A search is made among 13 crystals that contain tungsten for a density of states near the Fermi level of 0.85 states/eV per atom, within 0.03 states/eV per atom. One candidate at a time is calculated, with PW91 in VASP. The crystal structures had been relaxed with a different method, PBE, before these calculations. The mean atomic mass of each candidate is already known and is listed below.

| candidate | mean atomic mass (u) |
|---|---|
| Co3Ni2W2 (I4mm) | 94.55 |
| WMoN2 (P-3m1) | 76.95 |
| TiWCN (P3m1) | 64.43 |
| WMoC (R3m) | 97.27 |
| WMo (Cmmm) | 139.90 |
| RuWO4 (Cmmm) | 58.15 |
| AlNiWMo (F-43m) | 91.37 |
| ZrWSi2Ge2 (Amm2) | 79.42 |
| TiWCN (R3m) | 64.43 |
| W3Mo2 (Fmmm) | 148.68 |
| WP2 (Cmc2_1) | 81.93 |
| WMo3N4 (P-3m1) | 65.96 |
| TaNiWMo (F-43m) | 129.86 |

Previous results for crystals that contain tungsten indicate that a higher mean atomic mass mostly comes with a higher density of states near the Fermi level. Candidates were chosen with this in mind.

The first candidate is Co3Ni2W2, with a density of states near the Fermi level of 1.08 states/eV per atom. Above target, so the next candidate has a lower mean atomic mass: TiWCN (P3m1) at 64.43 u, giving 0.52 states/eV per atom. From a straight line through the two latest results, a mean atomic mass of about 82.18 u is expected to meet the target. WP2, with 81.93 u, is nearest among the remaining ones. Result: 0.19 states/eV per atom. For WP2, the result went the wrong way, contrary to expectation from the mean atomic mass. Other factors evidently play a part. The search is continued. Since the last value falls short of the target, a candidate with a higher mean atomic mass is chosen. AlNiWMo (91.37 u) gives 0.85 states/eV per atom. The crystal sought has been found.